## Finding a match for a given change in volume per atom in point defects in crystals that contain arsenic

Search among 11 point defects in crystals that contain arsenic for a change in volume per atom of 1.44 %, tolerance 0.05 %. Method: GFN1-xTB in tblite 0.8.0, one candidate per run. From earlier calculations, the distance to the site's neighbours of every candidate is known. It is listed below.

```
candidate    crystal structure                      defect  mean distance to neighbours (Å)
B6AsP5                      Cm   S-doped, cell of 36 atoms                            2.016
GaB5As6                     Cm  Ge-doped, cell of 36 atoms                            2.073
Al2Ga2As3P                 R3m  Zn-doped, cell of 32 atoms                            2.514
GaInAsP                     Cm  Te-doped, cell of 24 atoms                            2.789
Al2Ga3As2P3                R3m  In-doped, cell of 30 atoms                            2.647
AlGa2As2P                 P3m1                    12.5% Si                            2.376
Al3Ga3As4P2               P3m1  Mg-doped, cell of 36 atoms                            2.522
In4AsP3                    R3m  Sb-doped, cell of 32 atoms                            2.773
Ga2InAs2P                 P3m1                     5.56% S                            2.560
Al2Ga5As6P                 R3m  Zn-doped, cell of 42 atoms                            2.552
GaAs               zinc blende                    12.5% Ge                            2.600
```

For point defects in crystals that contain arsenic, earlier results show a trend: those with a larger distance to the site's neighbours mostly have a larger change in volume per atom. The search uses this. Start: AlGa2As2P with 12.5% Si, with a change in volume per atom of 0.39 %. The value falls short. A crystal with a larger distance to the site's neighbours should help. Te-doped GaInAsP, at 2.789 Å, gives 2.21 %. By a straight line through the last two results, the target lies near 2.614 Å in distance to the site's neighbours. GaAs with 12.5% Ge is closest at 2.600 Å. It gives 1.41 %. This crystal fits the target 1.44 %. The search ends here, after three runs.